Among 12 films with (11-20) faces, one with an electron affinity of 2.6 eV is wanted. Results within 0.1 eV count as a match. The electron affinity comes from r2SCAN calculations in VASP, done for one candidate after another. The atomic positions and cells were relaxed with PBE beforehand.

For each candidate, the band gap is already known from earlier work. The table shows these values.

```
candidate         crystal structure    film  band gap (eV)
MgSiN2(11-20)                   R3m   9.3 Å            1.9
BaCeO2F2(11-20)                 R3m   4.1 Å            2.4
ScTlS2(11-20)              P6_3/mmc   7.6 Å            2.1
InN(11-20)                 wurtzite   7.2 Å            0.7
Al2CO(11-20)                  P-6m2  10.4 Å            2.8
MgTe(11-20)                wurtzite  11.5 Å            3.2
GaInAsN(11-20)                 P3m1   3.7 Å            1.6
Al2CS(11-20)                    R3m   6.9 Å            1.4
CsLaNF(11-20)                   R3m   7.7 Å            1.0
LuF3(11-20)                   P-3m1   7.7 Å            7.5
AlGaSbAs(11-20)                P3m1   8.4 Å            1.3
AlIn4As4P(11-20)                R3m   8.6 Å            1.4
```

The choice of candidate follows earlier results. For films with (11-20) faces, the electron affinity mostly falls as the band gap rises.

The first candidate is AlIn4As4P(11-20). Its electron affinity comes out as 4.0 eV.

Since the value is too high, the search moves to a larger band gap. The next candidate is Al2CO(11-20), with 2.8 eV. It gives 2.6 eV.

The target of 2.6 eV is met within the tolerance. The search over crystals took two runs.